**Workflow record: Fermi velocity of Ti2SiGe (Pmmm) controlled by biaxial strain in the (001) plane**

For Ti2SiGe (Pmmm), the biaxial strain in the (001) plane was sought at which the Fermi velocity equalled 3.644 ×10⁵ m/s to within 0.010 ×10⁵ m/s. The runs used PBE in FLEUR. Structural relaxation had been done earlier with PBEsol, and those structures were used as input. Runs were possible only at the following settings: -1.5, -1, -0.5 and 0 %.

A first calculation was made at 0 %. The result was 3.830 ×10⁵ m/s. A value that was too high came from the first run, which had used the setting at the end of the range. The search therefore continued with -1 % on the only side left, and this run gave 3.651 ×10⁵ m/s. With the result within the tolerance around the target of 3.644 ×10⁵ m/s, the search was complete after two runs.